At which strain along a shortest lattice vector under uniaxial stress does VSe2 (single layer) reach a work function of 5.011 eV, within 0.004 eV? This is answered with PBE calculations in GPAW. Only the settings -3, -1.5, 0, +1.5 and +3 % are available for calculation.

Run 1 is at -3 % and gives 4.951 eV. At the starting setting, which lies at one end of the range, the value came out too low. All remaining candidates lie on one side of this setting. Of these, -1.5 % was run next. Its result is 4.975 eV.

The target has not yet been reached in this direction. The next run is at +1.5 % and gives 5.010 eV. This result matches the target of 5.011 eV within the tolerance. The search ends here, after three runs.

The table below lists all runs described above in the order in which they were made.

```
strain (%)  work function (eV)
-3                       4.951
-1.5                     4.975
1.5                      5.010
```